At which share of Ge replaced by Si does the lattice parameter a of Ge3C2 (Imm2) reach 3.147 Å, within 0.004 Å? Calculations with r2SCAN in VASP answer this. Calculations are available only at 0, 16.7, 66.7, 83.3 and 100 %.

At 83.3 %, the first run gives 3.159 Å.

A second run is needed to find the direction, as the value is too high. At 66.7 % it gives 3.198 Å.

The value moved away from the target, so the search turns to 100 %. It gives 3.148 Å.

The search therefore ends, since the result is within the tolerance.